At what share of Sb replaced by As does the shear modulus of AlB4Sb5 (Imm2) come to 73.12 GPa, give or take 0.60 GPa? This search answers the question with PET-OMAD-S calculations run in UPET. Runs are available at 40, 60, 80 and 100 % and at no other settings.

The first run, at 100 %, gives 81.68 GPa. With the first run at a limit of the range and its value too high, the remaining choices all lie on one side. The run at 60 % yields 71.34 GPa.

The target is bracketed by the runs at 60 % and 100 %. A run at 80 %, in between, gives 72.80 GPa. That is within the tolerance, and the search stops here, after three runs in total. By interpolation, the setting for exactly 73.12 GPa lies at about 80.7 %.